The aim is a crystal with a mean nearest-neighbour distance of 2.948 Å, within 0.030 Å, chosen from 15 crystals that contain tin. Candidates are calculated one by one with rev-vdW-DF2 in VASP. Each candidate comes with a known mean atomic mass, given in this table.

```
candidate    structure  mean atomic mass (u)
Zr2Sn3Se5S5       P3m1                    73
SiGe2Sn            R3m                    73
Sn3Se2S4            Cm                    71
SnPbO2            Pmma                    89
Sn3Se2S4          C2/m                    71
SnPbI6              R3                   136
ZrSn3S8             Pm                    59
NbSnS4            C2/m                    57
SnPbSeS             Pm                   109
MgSnO2            Aem2                    44
Ge3SnSe2S2          Pm                    70
SnTeSe           P-3m1                   108
HfSiSnC            R3m                    84
WSnO5           Pmc2_1                    55
SnPb3S4           Pmm2                   109
```

Earlier results tell me that, for crystals that contain tin, the mean nearest-neighbour distance mostly follows the mean atomic mass. This guides which candidate I try next. I start with SnTeSe, whose mean nearest-neighbour distance comes out at 2.909 Å. The result is too low. The next candidate should have a higher mean atomic mass, so I take SnPbSeS, with 109 u, and obtain 2.749 Å. This goes against the rule of thumb: SnPbSeS takes me further from the target. So the mean atomic mass is not the whole story, and I keep going. Since the value lies below the target, I choose a crystal with a higher mean atomic mass. This is SnPbI6 (136 u), which gives 2.960 Å. This is close enough to the target of 2.948 Å, so I stop here with this crystal after three runs.